The task in this exercise is to find the pressure that brings the volume per atom of LuNbO4 (P-4m2) to 10.81 Å³, to within 0.02 Å³, using PET-OMAD-S as implemented in UPET 0.3.1. Calculations are available only at the following settings: 0, 1.5, 3, 4.5 and 6 GPa.

The first run, at 0 GPa, gives 11.12 Å³. The value so far is too high. Because pressure lowers the volume per atom, the next setting should lie on the side this indicates, so we try 3 GPa. It gives 10.92 Å³. A straight line through the last two runs reaches the target at about 4.6 GPa. The nearest available setting is 4.5 GPa, which gives 10.81 Å³. Here the result meets the target within the tolerance, and the search is complete after three runs.